Our aim was to identify, among 13 crystals of four elements, a crystal with an elastic constant C11 of 217 GPa to within 9 GPa. Each candidate's elastic constant C11 was calculated in turn with SevenNet-0 in SevenNet 0.13.0. For each of the candidates, the mean nearest-neighbour distance is available from previous calculations, as shown below.

| candidate | structure | mean nearest-neighbour distance (Å) |
|---|---|---|
| Mg4SiSnO8 | F-43m | 1.889 |
| AgAuPd2Sn2 | P-3m1 | 2.788 |
| BaSnCO | P3m1 | 2.250 |
| La6InHgC2 | P4/mmm | 2.832 |
| MgZnCd2O4 | P-4m2 | 2.069 |
| Zn2InAgSe4 | I-42m | 2.544 |
| CaAlAsO | P6_3mc | 2.094 |
| LiGa2AgO4 | P3m1 | 1.910 |
| TiCrPb2O6 | P4/mmm | 2.116 |
| LiTl2FeF6 | P-3m1 | 2.187 |
| Ba2HfTaO6 | Fm-3m | 2.240 |
| Al5SbP2N2 | R3m | 2.107 |
| B8AsP3N4 | R3m | 1.678 |

The selection was guided by the trend seen earlier for crystals of four elements, in which a larger mean nearest-neighbour distance mostly comes with a lower elastic constant C11. The search opened with TiCrPb2O6, which gave 195 GPa. The result was too low. We therefore chose a candidate with a smaller mean nearest-neighbour distance, MgZnCd2O4 with 2.069 Å, and obtained 160 GPa. With MgZnCd2O4, the result moved away from the target instead of toward it, a reminder that the mean nearest-neighbour distance does not decide everything. The search continued. Since the value lay below the target, the next candidate was LiGa2AgO4, which has a smaller mean nearest-neighbour distance of 1.910 Å, and its calculation returned 136 GPa. Against our expectation, LiGa2AgO4 took us further from the target, which shows that the mean nearest-neighbour distance is not the only factor involved. The search went on nonetheless. With the value below the target, we moved to B8AsP3N4, whose mean nearest-neighbour distance of 1.678 Å is smaller, and found 418 GPa. Drawing a straight line through the two most recent results points to a mean nearest-neighbour distance of roughly 1.843 Å. Among the candidates left, Mg4SiSnO8 lies closest, at 1.889 Å, and its calculation returned 216 GPa. With this result the sought crystal had been found, and no further candidates were examined.